Find one of 11 crystals of space group R3m that contain arsenic whose elastic constant C33 is 99 GPa, within 3 GPa. You compute the candidates one after another using PET-OMat-S in UPET 0.3.1. The table below lists the volume per atom of each candidate, taken from earlier calculations.

| candidate | volume per atom (Å³) |
|---|---|
| MgIrAs2 | 23.9 |
| AlGa6As4N3 | 18.2 |
| Al5In2Sb2As5 | 27.0 |
| Ga5As2P3 | 22.0 |
| Al3GaSb3As | 28.4 |
| Al5As2P3 | 21.9 |
| Al2GaIn2As5 | 25.9 |
| In5As2P3 | 27.7 |
| Ga6BSb4As3 | 25.6 |
| Ga2In3As3P2 | 26.1 |
| GaIn3Sb2As2 | 31.5 |

For crystals of space group R3m that contain arsenic, previous calculations show that volume per atom and elastic constant C33 mostly move in opposite directions. A larger volume per atom thus points to a lower elastic constant C33, and we choose accordingly. For Al5In2Sb2As5, the first candidate, you obtain 110 GPa. The result lies above the target. You move to a larger volume per atom and pick Al3GaSb3As (28.4 Å³), which yields 106 GPa. A straight line through the last two results puts the target at a volume per atom of about 30.8 Å³. Of the candidates left, GaIn3Sb2As2 comes nearest with 31.5 Å³, and it gives 83 GPa. The search ends here without a match. The results so far and the rule that guides the search place the volume per atom of the wanted crystal between 28.4 Å³ and 31.5 Å³, but none of the untried candidates lies in that range. The closest result is that of Al3GaSb3As, at 106 GPa.